The question is which biaxial strain in the (001) plane brings the density of Si4SnC5 (Imm2) to 4.36 g/cm³, within 0.01 g/cm³. Each run uses PET-OMAD-S in UPET 0.3.1. Available settings for runs: -4.5, -3, -1.5 and 0 %, and none in between.

Run one: 0 %, with 4.28 g/cm³. Because stretching a crystal usually lowers its density, a value that is too low points to -1.5 %. That setting gives 4.36 g/cm³. This is within tolerance of the target, 4.36 g/cm³, and the search ends after two runs.